### Search for a given Young's modulus among crystals of space group P-43m

The question was which of 11 crystals of space group P-43m had a Young's modulus of 103 GPa, within 7 GPa. The Young's modulus was calculated for one candidate at a time with LDA in VASP 6.6.1. Values of mean nearest-neighbour distance from earlier calculations were available for all candidates and are given below.

| candidate | mean nearest-neighbour distance (Å) |
|---|---|
| Cd3HgTe4 | 2.7826 |
| Mg4Te3Se | 2.6481 |
| Na2Zn3Te4 | 2.7325 |
| In4PN3 | 2.2138 |
| Ge3As4 | 2.4585 |
| ZnBe3Se4 | 2.2440 |
| Cd4Te3Se | 2.6908 |
| Ga4PN3 | 2.0148 |
| SiSn3C4 | 2.0072 |
| MgZn3O4 | 1.9482 |
| Al4PN3 | 1.9799 |

For crystals of space group P-43m, earlier results indicated that the Young's modulus was mostly lower where the mean nearest-neighbour distance was larger. This rule guided the search. The first candidate was Cd3HgTe4, whose Young's modulus came out as 41 GPa. Too low. The search moved to a smaller mean nearest-neighbour distance and chose Ge3As4, at 2.4585 Å, which gave 83 GPa. The straight line through the last two points reached the target at a mean nearest-neighbour distance near 2.3042 Å. The next candidate was therefore ZnBe3Se4, whose mean nearest-neighbour distance is 2.2440 Å. It gave 118 GPa. After three runs, the search ended without a match. The results so far and the rule that guided the search placed the mean nearest-neighbour distance of the wanted crystal between 2.2440 Å and 2.4585 Å, but none of the untried candidates fell in that range. The closest result was that of ZnBe3Se4, at 118 GPa.